This search concerns Zr2TiNbSi2C2 (Pmm2). We want the biaxial strain in the (010) plane at which its volume per atom is 15.4 Å³, within 0.1 Å³. All runs use PBEsol in VASP. The available settings are -0.8, 0, +0.8 and +1.6 %. No other values can be used.

Run 1 is at 0 %. We get 15.0 Å³. The value so far is too low. Since stretching a crystal usually gives it more volume, we move to +0.8 %. It gives 15.2 Å³. A linear estimate from the last two runs gives about +1.60 %. The nearest setting available is +1.6 %. There we get 15.4 Å³. We are close enough to 15.4 Å³ now, so we stop. In total we made three runs.